**Screening crystals that contain indium for a target formation energy**

The task is to find, among 13 crystals that contain indium, a crystal whose formation energy is -0.713 eV/atom to within 0.030 eV/atom. Each candidate is calculated in turn with PBE, using GPAW.

For each candidate we already know the mean atomic mass, as listed below.

| candidate | structure | mean atomic mass (u) |
|---|---|---|
| ScInN2 | Cmmm | 46.9 |
| Al2InSb2As | Imm2 | 81.2 |
| InOF | R-3m | 49.9 |
| InRh2Ge3 | Fmm2 | 89.8 |
| In3Sb2As | Cm | 110.5 |
| In3Au | P4/mmm | 135.4 |
| AlIn3Sb2P2 | Pmm2 | 84.6 |
| InTe | rock salt | 121.2 |
| Al3InCu2 | Fmm2 | 53.8 |
| LiInS2 | R3m | 46.5 |
| Ga4InAs5 | Imm2 | 76.8 |
| AlInP2 | P3m1 | 50.9 |
| Ga3InTe4 | I-42m | 104.3 |

Since earlier results for crystals that contain indium show that those with a higher mean atomic mass mostly have a higher formation energy, we let the mean atomic mass guide our choice. The first candidate is AlIn3Sb2P2, and the calculation gives -0.190 eV/atom. Since we are above the target, the next candidate should have a lower mean atomic mass. We choose AlInP2, whose mean atomic mass is 50.9 u, and get -0.414 eV/atom. The result lies above the target. Following the rule of thumb, we pick a crystal whose mean atomic mass is lower, namely ScInN2 (46.9 u), and obtain -0.734 eV/atom. This matches the target of -0.713 eV/atom, so the search stops after three runs.